# The minimum direct gap of crystals of space group R3 and the search for a target value

Which of 11 crystals of space group R3 has a minimum direct gap of 2.679 eV, within 0.200 eV? To answer this, candidates are calculated one after another with PBE in GPAW 26.7.0. All structures used here had first been relaxed with PBEsol.

Below, the table lists the mean atomic mass of each candidate, which is already known.

<table>
<tr><th>candidate</th><th>mean atomic mass (u)</th></tr>
<tr><td>LiAlSn2O6</td><td>36.73</td></tr>
<tr><td>YAl3O6</td><td>26.58</td></tr>
<tr><td>Li2NbBiO6</td><td>41.18</td></tr>
<tr><td>ScAlGa2Se6</td><td>68.52</td></tr>
<tr><td>Sc2SnPbO6</td><td>51.18</td></tr>
<tr><td>Zr3TeSe3S2</td><td>78.03</td></tr>
<tr><td>YScAl2O6</td><td>28.38</td></tr>
<tr><td>AlGaO3</td><td>28.94</td></tr>
<tr><td>NaLiBi2O6</td><td>54.39</td></tr>
<tr><td>ScInO3</td><td>41.55</td></tr>
<tr><td>Sc2AlInSe6</td><td>70.55</td></tr>
</table>

The choice was guided by earlier results for crystals of space group R3, among which those with a higher mean atomic mass mostly have a smaller minimum direct gap.

We start with Zr3TeSe3S2, which gives a minimum direct gap of 0.756 eV. The value lies below the target. The next candidate, NaLiBi2O6, has a lower mean atomic mass of 54.39 u and gives 0.746 eV. The result of NaLiBi2O6 goes against the rule of thumb and lies further from the target, so the mean atomic mass does not explain everything. The search continues. Since the value is too low, the next candidate is AlGaO3, with a lower mean atomic mass of 28.94 u. Its result is 4.085 eV. A linear estimate from the last two results points to a mean atomic mass of about 39.66 u. The closest remaining candidate is Li2NbBiO6, with 41.18 u, which gives 1.732 eV. A straight line through the last two results puts the target at a mean atomic mass of about 36.25 u. Of the remaining candidates, LiAlSn2O6 comes nearest (36.73 u), and it gives 2.758 eV. The result matches the target of 2.679 eV within the tolerance, so this crystal is the one sought.